## Finding the right isotropic strain for a chosen pressure in Cu (fcc)

Calculations with PBEsol, run in the unnamed code, are used here to find the isotropic strain that brings the pressure of Cu (fcc) to 8.6 GPa within 1.0 GPa. Runs are possible at -3, -2.5, -2, -1.5, -1, -0.5, +0.5, +1, +1.5, +2, +2.5 and +3 %, and at no other settings.

At +0.5 %, the starting point, the result is −2.4 GPa. It is well established that compressing the lattice raises the pressure. Given that the current value is too low, −0.5 % is the natural next choice, and it yields 2.6 GPa.

A straight line through the last two runs reaches the target at about −1.70 %. The nearest available setting is −1.5 %, which gives 8.5 GPa. That is within the tolerance, so the search ends after three runs.

Laid out in order, the runs described above look like this.

| strain (%) | pressure (GPa) |
|---|---|
| 0.5 | −2.4 |
| −0.5 | 2.6 |
| −1.5 | 8.5 |